Among 9 films with (10-10) faces that contain silver, the crystal with a density of states near the Fermi level of 0.40 states/eV per atom, within 0.03 states/eV per atom, was searched for by calculating candidates individually with PBEsol in the unnamed code. The mean nearest-neighbour distance of each candidate, as obtained in earlier calculations, appears in the table below.

```
candidate          crystal structure                     film  mean nearest-neighbour distance (Å)
Cr2Ag3AuO4(10-10)                  –  10 Å, Au at the surface                                 2.04
YMgAg(10-10)                   P-62m                   13.1 Å                                 2.87
NaCr2Ag3O4(10-10)                  –  10 Å, Na at the surface                                 2.03
Ag2Pd7(10-10)                  P-31m                    8.3 Å                                 2.68
Cr2CuAg3O4(10-10)                  –  10 Å, Cu at the surface                                 2.01
AgPtBi2(10-10)                 P-3m1                    7.7 Å                                 2.78
Zn2Ag(10-10)                P6_3/mmc                    8.8 Å                                 2.56
CrAg2O2(10-10)                     –  10 Å, Ag at the surface                                 2.04
Li6ZnAg(10-10)                  R-3m                    3.9 Å                                 2.64
```

The selection relied on a trend seen in earlier results for films with (10-10) faces that contain silver, in which a larger mean nearest-neighbour distance usually accompanies a higher density of states near the Fermi level.

For the first candidate, CrAg2O2(10-10), the calculation gave 0.31 states/eV per atom. To raise the value, a candidate with a larger mean nearest-neighbour distance was selected. Zn2Ag(10-10), with 2.56 Å, gave 0.39 states/eV per atom. This crystal thus satisfies the target of 0.40 states/eV per atom and concludes the search.